Adjustment of strain along [11-20] under uniaxial stress to meet a mean nearest-neighbour distance specification for PSe (P-3m1)

The task is to locate the strain along [11-20] under uniaxial stress at which PSe (P-3m1) reaches a mean nearest-neighbour distance of 2.5040 Å, with a tolerance of 0.0007 Å. Calculations were done with PBE+D3(BJ) in GPAW 26.7.0. Only the following settings can be checked: 0, +0.75, +1.5 and +2.25 %.

Starting at 0 % yields 2.5102 Å. The first run used the setting at one end of the range, and its value came out too high. Only settings on one side remain, so +1.5 % is next. It gives 2.5024 Å. The target lies between the results at 0 % and +1.5 %, so +0.75 %, between the two, is next. It gives 2.5059 Å. The search ends without a match. The target of 2.5040 Å lies between the results for +0.75 % and +1.5 %, two neighbouring settings, but neither is within tolerance. The closest is +1.5 %, with 2.5024 Å. A straight line between the two results reaches the target at about +1.16 %.

The table below gives every run from this memo, in order of execution.

```
strain (%),mean nearest-neighbour distance (Å)
0,2.5102
1.5,2.5024
0.75,2.5059
```